Selection of a crystal with a target bulk modulus from crystals of space group Amm2 that contain carbon

Among 9 crystals of space group Amm2 that contain carbon, a crystal is sought whose bulk modulus equals 259.8 GPa to within 8.0 GPa. Candidates are calculated one after the other with SevenNet-0 in SevenNet. Earlier calculations provide the formation energy for each candidate, as given in the following table.

```
candidate,formation energy (eV/atom)
Ge15C,0.1454
Ta2Nb3C2N3,-0.6658
Ti2Ta2NbVC6,-0.6887
Si15C,0.1028
La2BC3,-0.1571
Ta2NbC3,-0.2273
Nb4Cr4CN3,-0.6880
Nb3Mo2C2N3,-0.5151
Nb3Mo2CN4,-0.6147
```

Among crystals of space group Amm2 that contain carbon, a higher formation energy has mostly gone with a lower bulk modulus in earlier results, and the search makes use of this.

Starting with Nb3Mo2CN4, the calculation gives a bulk modulus of 296.5 GPa.

With the value too high, Nb3Mo2C2N3 is chosen next for its higher formation energy of -0.5151 eV/atom. Its result is 281.3 GPa.

This is too high, so a crystal with a higher formation energy is taken next: Ta2NbC3, whose formation energy is -0.2273 eV/atom. It gives 264.8 GPa.

This identifies the crystal sought, after three runs.